At which biaxial strain in the (001) plane does the strain normal to the plane of Li4AgF5 (C2/m) reach -1.47 %, within 0.20 %? You answer this with PET-MAD-S 1.6+D3(BJ) calculations in UPET. You can run the calculation only at -1.5, -0.75, +0.75 and +1.5 %.

Run one uses -1.5 % and returns 1.57 %. The current value is too high. From physics we know that a crystal that is stretched in a plane usually gets thinner across it, so -0.75 % is the sensible next choice. It yields 0.73 %.

A straight line through the two latest points meets the target at roughly +1.21 %. At +1.5 %, the nearest setting, the result is -1.43 %. With -1.43 % at +1.5 %, the target is met, and the search ends after three runs.